Li3Sb (Fm-3m): the strain along [110] under uniaxial stress needed for a target minimum direct gap

The aim is the strain along [110] under uniaxial stress at which the minimum direct gap of Li3Sb (Fm-3m) comes to 2.447 eV, within 0.003 eV. The runs use PBEsol in ABINIT. No setting other than -1.6, -0.8, 0, +0.8 and +1.6 % can be run.

Run one, at 0 %: 2.423 eV.

Below the target, and with one run the way to go is unclear. The run at −1.6 % gives 2.448 eV.

This matches the target within the tolerance. The search ends here, after two runs.

By interpolation, the setting for exactly 2.447 eV is about −1.536 %.